Which biaxial strain in the (001) plane gives Na6WSnO8 (P2) a band gap of 2.46 eV, within 0.01 eV? We find out by calculation with PBEsol in VASP. Only the settings -1.2, 0, +1.2 and +2.4 % are open to us.

First run: at 0 %, the result is 2.62 eV.
The value lies above the target. One point does not fix the direction. So we try -1.2 % next, which gives 2.69 eV.
Fitting a straight line to the last two runs gives about +2.7 %. So the next run is at +2.4 %. It gives 2.46 eV.
With 2.46 eV at +2.4 %, the target of 2.46 eV is met. The search ends after three runs.

Here is the full list of runs, in the order in which they were made.

```
strain (%)  band gap (eV)
0                    2.62
-1.2                 2.69
2.4                  2.46
```